# Searching among films with (10-11) faces for a crystal with a given ionisation energy

Question: which of these 10 films with (10-11) faces reaches an ionisation energy of 8.55 eV, within 0.20 eV? I answer it by calculating candidates one by one with HSE06@PBE in GPAW 26.7.0. I took the crystal structures from earlier relaxations with PBEsol.

Here is the band gap of each candidate as known from earlier calculations.

| candidate | crystal structure | film | band gap (eV) |
|---|---|---|---|
| Al2O3(10-11) | R-3c | 7.9 Å | 5.592 |
| NaNbO3(10-11) | R-3 | 17.7 Å | 5.818 |
| Li2SnN2(10-11) | P-3m1 | 7.5 Å | 1.949 |
| Y2TeO6(10-11) | R-3 | 4.9 Å | 4.682 |
| Si(10-11) | P6_3/mmc | 10.3 Å, H-capped | 1.518 |
| AlGaO3(10-11) | R-3 | 8.1 Å | 4.593 |
| La2O3(10-11) | P-3m1 | 8.9 Å | 2.493 |
| C(10-11) | R-3 | 4.0 Å, H-capped | 4.488 |
| Ga2O3(10-11) | R-3c | 6.2 Å | 4.446 |
| GaInO3(10-11) | R-3 | 8.6 Å | 2.747 |

Among films with (10-11) faces, a larger band gap has mostly gone with a higher ionisation energy in earlier results, and this guides my choice. First I calculate Li2SnN2(10-11): 3.88 eV. Since that falls short, I pick Al2O3(10-11), with the larger band gap of 5.592 eV. Its result is 8.68 eV. That matches the target of 8.55 eV within the tolerance, so I stop here.